# Dependence of the mean nearest-neighbour distance of HfPtSe2S2 (single layer) on the biaxial strain in its plane and choice of a working point

For HfPtSe2S2 (single layer), the biaxial strain in its plane is to be found at which the mean nearest-neighbour distance comes to 2.479 Å ± 0.001 Å. Each setting is calculated with r2SCAN in VASP. Calculations are available only at the following settings: 0, +0.8, +1.6 and +3.2 %.

The first run, at 0 %, gives 2.474 Å.

Because stretching a crystal usually moves its atoms apart, a result that is too low tells us which side to search next. The protocol takes +1.6 % and obtains 2.484 Å.

A straight line through the last two runs reaches the target at about +0.80 %. The nearest available setting is +0.8 %, which gives 2.479 Å.

This value satisfies the tolerance, so the protocol stops at this point.